We want the volume per atom of MoSe2 (R3m) to come to 20.65 Å³, give or take 0.01 Å³, by changing the strain along [1-100] under uniaxial stress. Each run is a calculation with PET-MAD-S 1.6+D3(BJ) in UPET. Only the following settings are available for runs: 0, +0.5, +1 and +1.5 %.

We begin at 0 % and obtain 20.54 Å³. The value so far is too low. Since stretching a crystal usually gives it more volume, the next setting should be +0.5 %. The run at +0.5 % gives 20.62 Å³. We moved in the right direction, but not far enough. The next run, at +1.5 %, gives 20.76 Å³. Between +0.5 % and +1.5 % the value must pass the target. Trying +1 %, we get 20.69 Å³. Between +0.5 % and +1 %, which are adjacent settings, the result crosses the target of 20.65 Å³. Neither of them is within the tolerance, however. Of the two, +0.5 % comes closest with 20.62 Å³. Drawing a straight line between the two results, we would expect the target at about +0.71 %.